## Crystals that contain strontium: which one has the wanted mean nearest-neighbour distance

Among 9 crystals that contain strontium, one with a mean nearest-neighbour distance of 3.33 Å is sought, within 0.05 Å. The candidates are calculated one by one with PET-OMAD-S in UPET.

The table below gives the known mean atomic mass of every candidate.

\begin{tabular}{lrr}
\hline
candidate & structure & mean atomic mass (u) \\
\hline
Sr2Ca & C2/c & 71.8 \\
Sr2FeH6 & Fm-3m & 26.3 \\
BaSrO2 & P4/mmm & 64.2 \\
SrTi2SnS6 & P4/mmm & 49.4 \\
RbSr2AsI2 & P-6m2 & 98.2 \\
Cs3Sr2PbCl9 & P-3m1 & 73.3 \\
Sr2AlPd2 & Fdd2 & 83.0 \\
SrAl2SnO6 & P4/mmm & 35.6 \\
SrZn2Ag2 & I4/mmm & 86.8 \\
\hline
\end{tabular}

Candidates are chosen with one trend in mind. In earlier results for crystals that contain strontium, those with a higher mean atomic mass mostly show a larger mean nearest-neighbour distance.

Candidate one is Sr2FeH6. Its calculated mean nearest-neighbour distance is 1.83 Å. The result is below the target. The next candidate should have a higher mean atomic mass. That is Sr2AlPd2, at 83.0 u, which gives 2.77 Å. This is too low. So a crystal with a higher mean atomic mass is next: RbSr2AsI2, with 98.2 u. It gives 3.31 Å. The result is within the tolerance of the target. This crystal is the answer, found after three runs.